Data on Cs2SnCl6 (Fm-3m): band gap versus thickness of a film with (100) faces

At which thickness of a film with (100) faces does the band gap of Cs2SnCl6 (Fm-3m) come to 3.01 eV, within 0.02 eV? The question was answered with PBE calculations carried out in VASP. Runs are available at 3.8, 7.6, 11.4 and 15.2 Å and at no other settings, which means the setting in question can only be one of these.

A first calculation at 7.6 Å yields 2.88 eV. This is too low, and since one run alone does not show which way to go, a second run is made at 15.2 Å, giving 2.65 eV.

Since the result moved away from the target, the search turns to the other side, at 3.8 Å, where the value is 3.00 eV. This satisfies the tolerance, and the search is complete.